The task is set for TiSnS4 (single layer). At which share of S replaced by Se does its formation energy come to -0.67 eV/atom, within 0.01 eV/atom? Calculations with PBE in VASP 6.6.1 are used to answer this. No settings other than 0, 25, 50, 75 and 100 % can be used for the runs.

First, 25 % is tried. It gives -0.74 eV/atom. This is too low. From one run, the direction is not known. So a second run is made at 50 %. It gives -0.71 eV/atom.

A straight line through the last two runs reaches the target at about 83 %. The nearest available setting is 75 %. It gives -0.70 eV/atom. The last step went the right way, but not far enough. So 100 % is tried, further on. It gives -0.67 eV/atom. With this, the tolerance is met after four runs. No further runs are made.